# Searching crystals of space group P4/mmm for a wanted effective hole mass

We search 9 crystals of space group P4/mmm for an effective hole mass of 0.24 mₑ, within 0.03 mₑ, calculating one candidate after another with PBEsol as implemented in FLEUR. Earlier calculations give the minimum direct gap of each candidate, as listed below.

\begin{tabular}{lr}
\hline
candidate & minimum direct gap (eV) \\
\hline
CaLi4Se2I2 & 2.32 \\
BaLi4Se2I2 & 1.35 \\
Cs2BrCl & 4.70 \\
Li4PbSe2I2 & 0.79 \\
SrLi4Se2I2 & 2.01 \\
YAlN2 & 0.50 \\
Ca2TiSnO6 & 2.47 \\
Sc2AlGaN4 & 0.71 \\
BaTiSO2 & 0.81 \\
\hline
\end{tabular}

Earlier results for crystals of space group P4/mmm show that those with a larger minimum direct gap mostly have a larger effective hole mass, which helps guide the choice here. We begin with Cs2BrCl, whose effective hole mass comes out as 1.01 mₑ. That is too high, so we turn to a crystal with a smaller minimum direct gap: BaLi4Se2I2, whose minimum direct gap is 1.35 eV. It gives 0.74 mₑ. Since the result is above the target, the next candidate should have a smaller minimum direct gap. We pick Sc2AlGaN4 (0.71 eV), which gives 0.25 mₑ. So this crystal is the one sought, found in three runs.